Among 16 sheets that contain molybdenum, one with an electron affinity of 4.3 eV, within 0.1 eV, is sought. Candidates are calculated one at a time with PBE+D3(BJ) in VASP.

Values of mean nearest-neighbour distance for the candidates, taken from earlier calculations:

| candidate | form | mean nearest-neighbour distance (Å) |
|---|---|---|
| WMoS4 | single layer | 2.4047 |
| V2MoSiO10 | single layer | 1.6741 |
| MoTeS | 4 layers | 2.5164 |
| WMoTe4 | single layer | 2.7407 |
| W3MoS8 | single layer | 2.4077 |
| NbMoS4 | single layer | 2.4213 |
| MoSe2 | 2 layers | 2.5294 |
| Mo2TeS3 | 2 layers | 2.4505 |
| WMoSe3S | 2 layers | 2.4680 |
| WMo3S8 | single layer | 2.4026 |
| WMoTe2Se2 | single layer | 2.6150 |
| Mo3Se2S4 | single layer | 2.4292 |
| MoS2 | 3 layers | 2.3998 |
| Mo2SeS3 | single layer | 2.4206 |
| CdMoTeO6 | 2 layers | 1.8769 |
| WMo2Se6 | single layer | 2.5322 |

Earlier results for sheets that contain molybdenum show that a larger mean nearest-neighbour distance mostly goes with a smaller electron affinity. This guides the choice among the candidates. W3MoS8 comes first and gives 3.9 eV. To bring the value up, MoS2 with a smaller mean nearest-neighbour distance (2.3998 Å) is calculated next: 4.3 eV. The value falls inside the tolerance, so the search stops with this crystal.